Search over 8 crystals that contain scandium for an elastic constant C33 of 336 GPa, to within 10 GPa. Calculations: PET-OMAD-S in UPET, one crystal at a time.

Formation energy for each candidate, from earlier calculations:

| candidate | structure | formation energy (eV/atom) |
|---|---|---|
| ScCuAs2 | P4/nmm | -0.76 |
| NaSc2AgTe4 | P4/mmm | -0.84 |
| ScB2 | P6/mmm | -0.89 |
| LuScBiSb | R3m | -0.80 |
| SrScB4C4 | P4/m | -0.31 |
| ScAlBi2 | R-3m | -0.17 |
| Sc2TaNbN4 | P-6m2 | -1.70 |
| Y3Sc2InN6 | P3m1 | -1.57 |

Within crystals that contain scandium, earlier results suggest that a higher formation energy mostly means a lower elastic constant C33. Candidates picked with that in mind.

Run 1: ScAlBi2, with an elastic constant C33 of 79 GPa. Since the last result is too low, tried ScB2 (a lower formation energy, -0.89 eV/atom) and got 329 GPa. This crystal meets the target of 336 GPa. Search ended after two runs.